A target density among crystals that contain nitrogen

Which of 11 crystals that contain nitrogen has a density of 2.0 g/cm³, within 0.3 g/cm³? The density is calculated for one candidate at a time, with PBE in Quantum ESPRESSO. The table below gives the known mean atomic mass of every candidate.

```
candidate          mean atomic mass (u)
Hf3TiNb2N6 (C2/m)                    71
Zr2Ti2NbN5 (C2/m)                    44
ZrWN2 (P-3m1)                        76
CoCu3N (R3m)                         53
TiWCN (R3m)                          64
NiN (zinc blende)                    36
Li2FeOsN6 (R-3)                      34
TiNb4C2N3 (R-3m)                     49
LiCNO (Cm)                           12
AlB3N4 (P3m1)                        14
Na2LiN3O6 (Imm2)                     16
```

Among crystals that contain nitrogen, a higher mean atomic mass mostly goes with a higher density, according to earlier results. The search made use of this.

1. The first calculation, for CoCu3N, gives 7.5 g/cm³.
2. This lies above the target. A lower mean atomic mass is needed. Na2LiN3O6 has 16 u and gives 2.0 g/cm³.

This crystal is the one sought. The search needed two runs in total.